**Search among crystals that contain niobium for a target effective electron mass**

Among 15 crystals that contain niobium, I searched for one with an effective electron mass within 0.100 mₑ of 0.601 mₑ, calculating the candidates one at a time with PBEsol in CP2K. All calculations start from structures that I relaxed earlier with r2SCAN. The table below lists the band gap of each candidate, taken from earlier calculations.

```
candidate           band gap (eV)
YScTaNbO8 (P2)               3.64
LuYTaNbO8 (P2)               3.52
NbVO5 (C2/m)                 1.07
KLiNb2O6 (R3m)               2.53
YTaNbAlO8 (P2)               3.39
Ca2ScNbO6 (P4/mmm)           1.35
Ta4Nb2O15 (Cm)               2.74
TaNbAg2O6 (R3)               1.88
Y2TaNbO8 (C2)                3.66
Sr3Nb2O8 (R-3m)              4.11
Li7NbO6 (R3)                 3.84
YTaNbInO8 (P2)               3.31
TaNbV2O10 (Pm)               1.67
Nb2S5 (Pbam)                 0.38
CsKNb2O6 (R3m)               2.78
```

I relied on a trend seen in earlier results for crystals that contain niobium: where the band gap is larger, the effective electron mass is mostly larger as well.

The first candidate is KLiNb2O6, and its effective electron mass comes out as 0.828 mₑ.

Too high, so I looked for a smaller band gap and took TaNbAg2O6 (1.88 eV). The result is 0.727 mₑ.

A straight line through the last two results puts the target at a band gap of about 1.07 eV. Of the remaining candidates, NbVO5 comes nearest, at 1.07 eV. It gives 0.626 mₑ.

This crystal meets the target of 0.601 mₑ, and I ended the search here.